## Setting the density of SnSiO4 (Cmmm) by biaxial strain in the (001) plane

Target: a density of 5.706 g/cm³ for SnSiO4 (Cmmm), within 0.010 g/cm³. Setting: biaxial strain in the (001) plane. Method: PBEsol in VASP. Runs can be done only at 0, +1, +2 and +3 %, and at no other settings.

At 0 %, the first result is 5.862 g/cm³.

The value so far is too high. Since stretching a crystal usually lowers its density, the next run uses +2 %, which gives 5.705 g/cm³.

Close enough to 5.706 g/cm³, so no further runs are needed.